**Searching crystals that contain niobium for a given formation energy**

Our goal is to find, among 11 crystals that contain niobium, a crystal with a formation energy of -2.720 eV/atom, to within 0.090 eV/atom. The formation energy is calculated with PBEsol in VASP 6.6.1, one candidate at a time.

Here is the mean atomic mass of each candidate, known before the search starts.

| candidate | structure | mean atomic mass (u) |
|---|---|---|
| Zr2Ta3NbSn2 | Pm | 132 |
| Nb4SiC3 | P6_3/mmc | 54 |
| Ta2Nb2WSi5 | R-3m | 87 |
| ZrTaNb2N4 | P3m1 | 64 |
| HfTa2NbC4 | Cm | 85 |
| Nb4CN3 | Pm-3m | 53 |
| Nb2CN | R-3m | 53 |
| Nb2Se8I | I422 | 86 |
| K2NbVO6 | P4/mmm | 32 |
| NbWMo2Ge8 | Pmmm | 87 |
| K3TaNb2O9 | Cm | 42 |

For crystals that contain niobium, earlier results suggest that a higher mean atomic mass mostly goes with a higher formation energy. That tells us which candidate to try.

Our first choice is Ta2Nb2WSi5, and we get -0.028 eV/atom.

The result exceeds the target, so a lower mean atomic mass is needed. K3TaNb2O9 has 42 u and gives -2.684 eV/atom.

That matches the target of -2.720 eV/atom, and we can stop after two runs.